The aim is to find the strain along [100] under uniaxial stress at which InAlN2 (P-4m2) has a minimum direct gap of 1.46 eV, within 0.01 eV. Each run is an r2SCAN calculation in the unnamed plane-wave code. The available settings are 0, +1, +2 and +3 %, and runs at any other setting are not possible.

The search begins at 0 %, which gives 1.54 eV.

The value from the first run, taken at a range limit, exceeds the target. The search continues on the one open side with +2 %, which gives 1.46 eV.

This is within the tolerance, and the search ends after two runs.